The aim here is to find the biaxial strain in the (0001) plane that gives GaFe3Bi (R-3m) a density of states near the Fermi level of 0.54 states/eV per atom within 0.01 states/eV per atom. All calculations were done with PBE in VASP. Only -1.6, -0.8, 0, +0.8 and +1.6 % can be used as settings.

Starting at 0 %, I obtain 0.59 states/eV per atom.

The first result exceeds the target. To find out which way to go, I made a second run at +0.8 % and obtained 0.61 states/eV per atom.

A linear estimate from the last two points gives about −2.00 %, so I chose the nearest available setting, −1.6 %. This yields 0.54 states/eV per atom.

The value is within the tolerance, so the search was complete after three runs.

For reference, all of these runs are collected in the following table in the order I made them.

\begin{tabular}{lr}
\hline
strain (\%) & DOS within 0.2 eV of the Fermi level (states/eV per atom) \\
\hline
0 & 0.59 \\
0.8 & 0.61 \\
-1.6 & 0.54 \\
\hline
\end{tabular}